I need the thickness of a film with (10-10) faces at which NiSe (NiAs type) has a mean nearest-neighbour distance of 2.4386 Å, with a tolerance of 0.0020 Å. To find it I ran PBEsol calculations in VASP at several settings. My runs are limited to 6.3, 9.5, 12.6 and 15.8 Å.

A first calculation at 9.5 Å yields 2.4260 Å.
The value is below the target. With only one point I cannot tell which way to move, so I ran a second calculation at 15.8 Å, which gives 2.4374 Å.
That is within tolerance, so I stopped there.